Using WC in FLEUR MaX-R8.1, we calculate the density of states near the Fermi level of one candidate after another from 12 crystals that contain rhodium until one comes within 0.020 states/eV per atom of 1.289 states/eV per atom. The calculations use structures that had previously been relaxed with PBEsol.

As a guide, the table below shows the mean atomic mass of each candidate, known beforehand.

| candidate | structure | mean atomic mass (u) |
|---|---|---|
| Co2RhIr | P2/m | 103 |
| YRh5 | P6/mmm | 101 |
| RhMo2 | fluorite | 98 |
| Co2RhIr | Cm | 103 |
| AlRhMo | Pmmm | 75 |
| Rh3Mo2 | P-3m1 | 100 |
| Zr2GaRh | Pmmm | 89 |
| LaRh3B | Pm-3m | 92 |
| RhRu | P-3m1 | 102 |
| BaRh2 | cubic Laves | 114 |
| Co2PtRh | P2/m | 104 |
| RhRu | R-3m | 102 |

Among crystals that contain rhodium, a higher mean atomic mass has mostly gone together with a higher density of states near the Fermi level in earlier results, and this is used to choose among the candidates.

For the first candidate, LaRh3B, the density of states near the Fermi level comes out at 0.724 states/eV per atom.

The result is below the target. We therefore move to a higher mean atomic mass and take BaRh2 (114 u), which gives 1.276 states/eV per atom.

This crystal is therefore the one we were looking for, and no further candidates need checking.